Among 10 crystals that contain magnesium, one with a density of 2.942 g/cm³ (tolerance 0.090 g/cm³) is wanted. Candidates are calculated singly with PBE in VASP.

The candidates and their known mean atomic masses are listed here.

```
candidate         structure  mean atomic mass (u)
MgS                    Cmmm                 28.18
Mg2As                P6/mmm                 41.18
MgZrF6                Fm-3m                 28.69
MgW                 WC type                104.07
Mg8O7                    P1                 20.43
CaMg2As6              Fm-3m                 59.80
Mg3B2                I4/mmm                 18.91
KMgF3      cubic perovskite                 24.08
Mg3ZrN2              P6/mmm                 32.03
MgS                wurtzite                 28.18
```

Previous results for crystals that contain magnesium show mean atomic mass and density rising together in most cases, with a higher mean atomic mass usually paired with a higher density. This guides the selection.

1. The search begins with MgS (Cmmm), whose density is 1.913 g/cm³.
2. The result is below the target. We move to a higher mean atomic mass and try Mg3ZrN2 (32.03 u), which gives 3.981 g/cm³.
3. Above the target, so the search turns to a lower mean atomic mass. MgZrF6, at 28.69 u, yields 2.921 g/cm³.

The search therefore ends here, with this crystal as the one sought.